Searching crystals that contain rubidium for a chosen formation energy

Here we have 17 crystals that contain rubidium. We want one whose formation energy is -1.00 eV/atom, give or take 0.08 eV/atom. The runs use SevenNet-0 in SevenNet 0.13.0, one candidate at a time. Earlier calculations give the volume per atom of each candidate. The table below lists them.

| candidate | structure | volume per atom (Å³) |
|---|---|---|
| Rb2PbSeSO6 | R-3m | 19.2 |
| Rb2RuF6 | P-3m1 | 17.4 |
| Rb2SnI6 | Fm-3m | 45.4 |
| Rb2Hf2O5 | P4/mmm | 16.9 |
| Rb2HfI6 | Fm-3m | 45.8 |
| Rb3NbO8 | I-42m | 18.0 |
| CsRbSnBr4Cl2 | I-4m2 | 36.6 |
| RbZn2BBr2O3 | R32 | 24.6 |
| Rb2HfI5Cl | I4mm | 44.2 |
| CsRb3Br2Cl2 | I4/mmm | 42.0 |
| Rb2Al2Sb2O7 | P-3m1 | 18.9 |
| RbSnI3 | cubic perovskite | 48.7 |
| RbZnCO3F | P-6m2 | 13.8 |
| Rb3Bi | Fm-3m | 47.1 |
| Rb2MoAsP | Immm | 27.0 |
| RbCdBr3 | cubic perovskite | 34.7 |
| RbKSn2O3 | R-3m | 23.4 |

Among crystals that contain rubidium, a larger volume per atom mostly goes with a higher formation energy. Earlier results show this. It guides our choice.

Our first choice is CsRbSnBr4Cl2. The calculated formation energy is -1.44 eV/atom. This lies below the target. So we move to a larger volume per atom. Rb2HfI5Cl has 44.2 Å³ and gives -1.49 eV/atom. The rule of thumb did not work for Rb2HfI5Cl. Its result lies further from the target. The volume per atom is only part of the story. We go on. With the value below the target, we turned to Rb3Bi, whose volume per atom is larger at 47.1 Å³, giving -0.29 eV/atom. The straight line through the last two results reaches the target at a volume per atom of about 45.4 Å³, and Rb2SnI6 (45.4 Å³) is closest among those left. It gives -1.04 eV/atom. The result is close enough to -1.00 eV/atom, and the search stops here.